The question was at which pressure the lattice parameter a of LuYGa2O6 (I-42m) reached 5.338 Å, within 0.006 Å. We answered it with PBE calculations in VASP. The answer had to come from runs at 0, 2.5, 5, 7.5 and 10 GPa. Those were the only settings allowed.

We started at 0 GPa. The result was 5.400 Å. We had a value that was too high. The physics was clear: pressure usually shortens the lattice parameters. So 5 GPa came next. Its result was 5.336 Å. The target was 5.338 Å, and this result fell within the tolerance. The search ended. By interpolation, exactly 5.338 Å corresponded to about 4.84 GPa.